### Matching a wanted electron affinity within single layers

Which of 11 single layers has an electron affinity of 4.32 eV, within 0.06 eV? We calculate the electron affinity one candidate at a time with r2SCAN+D3(BJ) in GPAW 26.7.0. For each candidate, the band gap is known from earlier calculations and is shown below.

| candidate | band gap (eV) |
|---|---|
| SnPbI6 | 1.10 |
| AsPO4 | 5.01 |
| SiP | 2.14 |
| SnSe2 | 1.13 |
| ZrPbBr6 | 3.04 |
| ZnCdBr2Cl2 | 4.23 |
| HfTeSe | 0.24 |
| CdBr2 | 3.98 |
| NbSeSBr2 | 1.48 |
| Sb6Te7Se2 | 0.92 |
| BiSbI6 | 2.59 |

In earlier results for single layers, the band gap and the electron affinity mostly moved in opposite directions, with a larger band gap matching a smaller electron affinity. This informs which candidate comes next.

The calculation for ZnCdBr2Cl2, the first candidate, yields an electron affinity of 3.35 eV. Too low. The next choice is SiP, whose band gap of 2.14 eV is smaller, and its result is 3.90 eV. A linear estimate from the last two results gives a band gap of about 0.54 eV. The closest remaining candidate is HfTeSe, at 0.24 eV, which yields 4.72 eV. A straight line through the last two results puts the target at a band gap of about 1.17 eV. Of the remaining candidates, SnSe2 comes nearest (1.13 eV), and it gives 5.20 eV. SnSe2 did not follow the expected trend: its result lies further from the target. Other factors besides the band gap matter, and the search continues. To bring the value down, the next candidate has a larger band gap. This is NbSeSBr2 at 1.48 eV, giving 4.34 eV. That meets the target of 4.32 eV within the tolerance. The search ends here, after five runs.